For ZrTiSiGe (Pm), the pressure that gives a density of 6.609 g/cm³, within 0.020 g/cm³, is sought with LDA calculations in GPAW. Available settings for runs: 0, 3, 6, 9 and 12 GPa, and none in between.

At 0 GPa, the result is 6.177 g/cm³. It is known that pressure raises the density. With the current value too low, the next setting is 3 GPa, giving 6.295 g/cm³. A linear estimate from the last two runs puts the target near 11.0 GPa. The closest setting, 12 GPa, yields 6.613 g/cm³. That is close enough to 6.609 g/cm³, within tolerance, so no further run is made.